This search asks at which strain along [100] under uniaxial stress CsAuSe (Cmcm) reaches a volume per atom of 39.07 Å³, within 0.06 Å³. SIESTA with PBE supplies the values. The available runs use 0, +1.2, +2.4 and +3.6 %, and nothing lies in between.

The search begins at +3.6 %, which gives 39.48 Å³. At this point the value is too high. The next run uses +2.4 %, because stretching a crystal usually gives it more volume, and it gives 39.07 Å³. That is close enough to the target of 39.07 Å³, and the search ends here.